Matching a wanted effective electron mass among crystals that contain tin

Our task is to find, among 11 crystals that contain tin, a crystal whose effective electron mass is 0.530 mₑ, within 0.080 mₑ. Each candidate is calculated in turn with PBEsol, using VASP.

For each candidate, the table lists the band gap from earlier calculations.

```json
[
  {"candidate": "Cs2Sn2Br3Cl3", "structure": "P-4m2", "band gap (eV)": 0.4},
  {"candidate": "Si3Sn2C", "structure": "P321", "band gap (eV)": 0.5},
  {"candidate": "Ti4GeSnO12", "structure": "C222", "band gap (eV)": 3.5},
  {"candidate": "LiLaSn2O6", "structure": "I-42m", "band gap (eV)": 2.2},
  {"candidate": "HfSnPb2O6", "structure": "P4/m", "band gap (eV)": 2.3},
  {"candidate": "Mg4SiSnO8", "structure": "I-4", "band gap (eV)": 2.8},
  {"candidate": "BaSrHfSnO6", "structure": "P4_2/mmc", "band gap (eV)": 3.5},
  {"candidate": "Sr2Ca2GeSn", "structure": "Pmn2_1", "band gap (eV)": 0.3},
  {"candidate": "MgSiGeSnN4", "structure": "Cm", "band gap (eV)": 0.9},
  {"candidate": "HfTiSiSnO8", "structure": "I-4m2", "band gap (eV)": 2.6},
  {"candidate": "TiSnPb2O6", "structure": "I4mm", "band gap (eV)": 2.4}
]
```

We let earlier results for crystals that contain tin guide the choice. In those, a larger band gap mostly came with a larger effective electron mass. The first candidate is Sr2Ca2GeSn, and its effective electron mass comes out as 0.197 mₑ. This is too low, so we turn to a crystal with a larger band gap: MgSiGeSnN4, whose band gap is 0.9 eV. It gives 0.578 mₑ. This is the crystal we were looking for, and the search ends here after two runs.